The search looks for the biaxial strain in the (100) plane that brings the Fermi velocity of FeCo3 (P4/mmm) to 2.952 ×10⁵ m/s within 0.004 ×10⁵ m/s, using AM05 calculations in VASP. The structures were relaxed beforehand with PBE. Each run must use one of the following settings: -1, 0, +1 and +2 %.

Run 1 at 0 %: 2.986 ×10⁵ m/s. The value is too high. With only one run the direction is unknown, so the next run probes +2 % and gives 2.921 ×10⁵ m/s.

The linear estimate from the last two runs is about +1.0 %. The next run uses the nearest available setting, +1 %, and gives 2.949 ×10⁵ m/s. With this result inside the tolerance, the search for 2.952 ×10⁵ m/s is complete.